## Matching a required effective electron mass within crystals that contain gallium

The search covers 14 crystals that contain gallium and seeks an effective electron mass of 0.089 mₑ, within 0.020 mₑ. The effective electron mass of each candidate is calculated separately with WC in GPAW 26.7.0. The table below lists the band gap of every candidate, taken from earlier calculations.

| candidate | band gap (eV) |
|---|---|
| GaAgO2 (P6_3/mmc) | 0.593 |
| LiGaSeS (I2_12_12_1) | 2.458 |
| GaBN2 (R3m) | 2.655 |
| ScGa2InO6 (P-3m1) | 1.957 |
| AlGaIn2AsP3 (Amm2) | 0.695 |
| Ga5As4P (I-4) | 0.584 |
| GaCuO2 (P6_3/mmc) | 0.812 |
| Li2Ga2SeS3 (C2) | 2.640 |
| GaAlSb2 (R3m) | 0.315 |
| ScGaIn2O6 (R3) | 2.327 |
| LiGaSe2 (I-42d) | 2.059 |
| Ga3As2P (P3m1) | 0.661 |
| LaYGa2O6 (R32) | 3.610 |
| GaCu2BSe4 (I-4) | 0.861 |

For crystals that contain gallium, earlier results indicate that the band gap and the effective electron mass mostly rise together: a larger band gap tends to accompany a larger effective electron mass. The choice of candidates follows this.

1. The search starts with Li2Ga2SeS3, whose effective electron mass comes out as 0.301 mₑ.
2. Because the result is too high, GaCu2BSe4 is calculated next. Its band gap of 0.861 eV is smaller, and it yields 0.099 mₑ.

This crystal matches the target 0.089 mₑ, so the search stops here after two runs.